To find which of 10 crystals with the rock-salt structure came to a longitudinal speed of sound of 6.69 km/s, within 0.10 km/s, candidates were calculated singly in UPET with PET-OMat-S. The mean nearest-neighbour distance of each candidate, known from earlier calculations, was as follows.

<table>
<tr><th>candidate</th><th>mean nearest-neighbour distance (Å)</th></tr>
<tr><td>ZnTe</td><td>2.89</td></tr>
<tr><td>NbN</td><td>2.23</td></tr>
<tr><td>LuBi</td><td>3.12</td></tr>
<tr><td>NbP</td><td>2.55</td></tr>
<tr><td>ScBi</td><td>3.02</td></tr>
<tr><td>ZnSe</td><td>2.69</td></tr>
<tr><td>CrN</td><td>2.06</td></tr>
<tr><td>ZnO</td><td>2.17</td></tr>
<tr><td>TbN</td><td>2.47</td></tr>
<tr><td>PbO</td><td>2.63</td></tr>
</table>

The search was guided by a trend seen earlier for crystals with the rock-salt structure: where the mean nearest-neighbour distance was larger, the longitudinal speed of sound was mostly lower.

TbN was calculated first. Its longitudinal speed of sound was 5.80 km/s.

The result was too low, so a crystal with a smaller mean nearest-neighbour distance was taken next: NbN, whose mean nearest-neighbour distance is 2.23 Å. It gave 6.71 km/s.

This crystal matched the target of 6.69 km/s, and the search was ended after two runs.